Which biaxial strain in the (001) plane gives ZrO2 (P4_2/nmc) a band gap of 4.129 eV, to within 0.010 eV? PBE runs in VASP 6.6.1 settle this. Only the settings -3.6, -2.4, -1.2 and 0 % are available for runs.

First run: 0 %, giving 4.017 eV.

The value from the first run, taken at an end of the range, is too low. This leaves the settings on one side only, and -1.2 % comes next, giving 4.129 eV.

The result is close enough to 4.129 eV, and the search is complete after two runs.